### Searching films that contain sulfur for a given ionisation energy

I ask which of 8 films that contain sulfur has an ionisation energy of 4.0 eV, within 0.1 eV, and calculate the ionisation energy for one candidate at a time with PBE in the unnamed plane-wave code. The following table collects the mean nearest-neighbour distances of the candidates, taken from earlier calculations.

```
candidate            crystal structure    film  mean nearest-neighbour distance (Å)
Pb4SeS3(11-20)                    R-3m   8.6 Å                                 2.77
In2Te2S(010)                        Cm   6.4 Å                                 2.59
Zn2Hg2TeSe2S(11-20)                R3m   4.3 Å                                 2.45
SnS2(110)                        I-42d  15.2 Å                                 2.39
CdHgTeS(11-20)                    P3m1   8.9 Å                                 2.59
GaCuS2(100)                     Pmn2_1   5.7 Å                                 2.24
BaS(110)                     rock salt   9.1 Å                                 3.03
NaBiS2(11-20)                     R-3m  16.3 Å                                 2.71
```

The choice is guided by a trend seen earlier for films that contain sulfur. Where the mean nearest-neighbour distance is larger, the ionisation energy is mostly lower.

1. For In2Te2S(010), the first candidate, the result is 5.3 eV.
2. To bring the value down I take BaS(110), whose mean nearest-neighbour distance of 3.03 Å is larger. It yields 3.9 eV.

With 3.9 eV, BaS(110) meets the target of 4.0 eV. The search took two runs.